Among 16 crystals that contain oxygen, I look for a Debye temperature of 259 K within 10 K. Each candidate is calculated in turn with MACE-MPA-0 in MACE 0.3.16. Below, the candidates are listed with their mean atomic mass, which is already known.

<table>
<tr><th>candidate</th><th>mean atomic mass (u)</th></tr>
<tr><td>Na2MgSiO4 (C222_1)</td><td>20.30</td></tr>
<tr><td>MnFeBi2O6 (R-3)</td><td>62.47</td></tr>
<tr><td>LuTaPb2O6 (R3)</td><td>86.63</td></tr>
<tr><td>Li4TaNb3O12 (R3)</td><td>33.97</td></tr>
<tr><td>ScInSi2O7 (C2/m)</td><td>29.81</td></tr>
<tr><td>Sr2TiReO6 (Fm-3m)</td><td>50.53</td></tr>
<tr><td>Y5In3O12 (P1)</td><td>49.05</td></tr>
<tr><td>La2TiGaO6 (P4/mmm)</td><td>49.14</td></tr>
<tr><td>ZnPtO2 (R-3m)</td><td>73.11</td></tr>
<tr><td>LuYO3 (P-3m1)</td><td>62.37</td></tr>
<tr><td>Si2GeO6 (C2)</td><td>24.98</td></tr>
<tr><td>ErScP2O8 (I-4m2)</td><td>33.51</td></tr>
<tr><td>Mg3ZnO4 (Cmmm)</td><td>25.29</td></tr>
<tr><td>ZrGe2SnO8 (C222)</td><td>40.27</td></tr>
<tr><td>MgZn3Si4O12 (C2)</td><td>26.24</td></tr>
<tr><td>YSc2AlO6 (P-6m2)</td><td>30.18</td></tr>
</table>

Earlier results for crystals that contain oxygen show that those with a higher mean atomic mass mostly have a lower Debye temperature. I use this trend to guide the choice of the next candidate.

Na2MgSiO4 is calculated first and gives 502 K. Since the value is too high, the next candidate should have a higher mean atomic mass. I take LuYO3 (62.37 u), which yields 370 K. The result exceeds the target. I therefore choose LuTaPb2O6, whose mean atomic mass is higher at 86.63 u, and obtain 265 K. The value agrees with 259 K within the tolerance, so this crystal is the answer to the search.